### The biaxial strain in the (0001) plane needed for a given mean nearest-neighbour distance of LaAl3C3 (P6_3/mmc)

The question here is at which biaxial strain in the (0001) plane the mean nearest-neighbour distance of LaAl3C3 (P6_3/mmc) reaches 2.147 Å, within 0.002 Å. Calculations with PBEsol in VASP 6.6.1 answer it. One thing to be aware of is that the setting cannot be varied freely. Runs are possible at -2.4, -1.2, 0, +1.2 and +2.4 % and at no other values.

The first run, at 0 %, gives 2.132 Å. The current result is too low, and stretching a crystal usually moves its atoms apart. Putting those two together, the next setting to try was +2.4 %. It gave 2.148 Å. Since this is within the tolerance, the search is finished, with two runs in total. Exactly 2.147 Å would lie at about +2.25 %, judging by interpolation between the runs.